The question here is at which biaxial strain in the (100) plane the volume per atom of Ta2MnSnO8 (C2/m) reaches 15.32 Å³, within 0.03 Å³. We answer it with PET-OMat-S calculations in UPET 0.3.1. Runs can only be done at the following settings: 0, +0.8, +1.6 and +2.4 %.

Our first run is at 0 %, with a result of 15.10 Å³. So far the result is too low. The physics helps here: stretching a crystal usually gives it more volume. Following that, we go to +1.6 %, which gives 15.37 Å³. The target sits between 0 % and +1.6 %, so we go to +0.8 % and get 15.23 Å³. The search ends without a match. The target of 15.32 Å³ lies between the results for +0.8 % and +1.6 %, which are neighbouring settings, but neither result is within the tolerance. The closest is +1.6 % with 15.37 Å³. A straight line between the two results would reach the target at about +1.31 %.

For reference, this is the full list of runs, oldest first:

```
strain (%)  volume per atom (Å³)
0                          15.10
1.6                        15.37
0.8                        15.23
```